Which biaxial strain in the (0001) plane gives WMoS4 (R3m) the wanted mean nearest-neighbour distance

Question: at which biaxial strain in the (0001) plane does the mean nearest-neighbour distance of WMoS4 (R3m) reach 2.4230 Å, within 0.0010 Å? Calculations with PET-OMat-S+D3(BJ) in UPET answer it. Runs are available only at 0, +1, +2 and +3 %.

First run: 0 %, giving 2.4021 Å. The value is too low, and stretching a crystal usually moves its atoms apart. So +2 % comes next. It gives 2.4159 Å. By a straight line through the last two results, the target lies near +3.0 %. So the next run is at +3 %. It gives 2.4233 Å. This is within the tolerance. The search ends.

The table below gives every run described above, in order.

```
strain (%),mean nearest-neighbour distance (Å)
0,2.4021
2,2.4159
3,2.4233
```